The problem is to find which of 12 crystals of space group P-4m2 that contain arsenic has a band gap of 1.126 eV, within 0.060 eV. The band gap is calculated with HSE06 in VASP, for one candidate at a time. It should be mentioned that the crystal structures had been relaxed with PBE before these values were calculated. The table below gives the mean atomic mass of every candidate, which is known beforehand.

```
candidate     mean atomic mass (u)
Li2ZnCdAs2                    56.9
Ga4BiAs3                      89.1
GaIn3Sb2As2                  100.9
GaBAs2                        57.6
Ga2In4Sb3As3                  99.1
GaIn3As2P2                    78.2
Ga4Sb3As                      89.9
Sb2AsP                        87.4
B2SbAs                        54.6
Ga4AsP3                       55.8
In4SbAsP2                     89.7
In4Sb3As                     112.4
```

For crystals of space group P-4m2 that contain arsenic, earlier results indicate that the band gap is mostly smaller where the mean atomic mass is higher. The choice of candidate is guided accordingly.

The search starts at Ga4Sb3As, whose calculated band gap is 0.482 eV. The value lies below the target, which points to a crystal with a lower mean atomic mass. For GaIn3As2P2, with 78.2 u, the result is 0.749 eV. A linear estimate from the last two results places the target near a mean atomic mass of 61.7 u. The closest remaining candidate is GaBAs2, with 57.6 u. It yields 1.107 eV. The result matches the target of 1.126 eV within the tolerance, so this is the crystal we were looking for.